The ionisation energy of AlSb (zinc blende) as a function of thickness of a film with (110) faces

We seek the thickness of a film with (110) faces for which the calculated ionisation energy of AlSb (zinc blende) equals 5.18 eV within 0.02 eV. All runs use r2SCAN in GPAW. Calculations are available only at the following settings: 4.4, 6.6, 8.8 and 11 Å.

The search starts at 11 Å. The result there is 5.10 eV. An extreme setting was used first, and the value it produced is below the target. Because no setting lies further out, the search proceeds inward to 8.8 Å, which gives 5.13 eV.

Continuing in the same direction, the next run is at 4.4 Å, giving 5.40 eV. The target lies between the results at 4.4 Å and 8.8 Å, so the next run is at 6.6 Å, between the two. It gives 5.17 eV. This meets the target of 5.18 eV within the tolerance. The search is complete.